**Which of the crystals that contain nitrogen has the effective electron mass we need**

Here is the search for an effective electron mass of 0.384 mₑ, within 0.020 mₑ, among 14 crystals that contain nitrogen. The effective electron mass was calculated for one candidate at a time, with SCAN in GPAW 26.7.0.

From earlier calculations, the minimum direct gap of each candidate is as follows:

| candidate | structure | minimum direct gap (eV) |
|---|---|---|
| KCNO | R3m | 5.092 |
| NaSbN2 | R-3m | 2.502 |
| BaTaNO2 | P4/mmm | 0.627 |
| GaBN2 | P3m1 | 3.589 |
| KNO3 | R3m | 3.551 |
| NaTaN2 | R-3m | 2.156 |
| InBN2 | P3m1 | 1.162 |
| GaInN2 | P3m1 | 0.603 |
| RbN3 | P4/mmm | 4.261 |
| BN | wurtzite | 8.997 |
| NaNbN2 | R-3m | 1.680 |
| GaAlN2 | P3m1 | 3.328 |
| ScInN2 | P3m1 | 1.749 |
| CaTaNO2 | P4/mmm | 0.781 |

Among crystals that contain nitrogen, a larger minimum direct gap usually goes with a larger effective electron mass, at least in earlier results. That steered which candidates I picked.

1. For KNO3, the first candidate, the effective electron mass came out as 2.604 mₑ.
2. Since the result is above the target, I picked GaInN2, whose minimum direct gap is smaller, at 0.603 eV. It came out at 0.078 mₑ.
3. Fitting a straight line to the last two results gives a minimum direct gap of 0.960 eV or so for the target. Among the rest, CaTaNO2 is closest at 0.781 eV, and its value came to 0.395 mₑ.

So this is the crystal in question, and the search ended after three runs.